This section determines the uniaxial strain along x at which ZnSiP2 (chalcopyrite) attains an energy above the undeformed crystal of 7.8 meV/atom, within 0.4 meV/atom, using LDA calculations carried out in the unnamed plane-wave code. Calculations are available at +0.75, +1.5, +2.25 and +3 % and at no other settings.

A first calculation is made at +0.75 % and returns 0.5 meV/atom.

So far the result is too low. It is known that the energy rises as the crystal is deformed further, and this points the search toward +2.25 %. The value there is 4.3 meV/atom.

That step was in the right direction, though too short. Going on to +3 % gives 7.6 meV/atom.

That is close enough to the target of 7.8 meV/atom, so no further run is needed.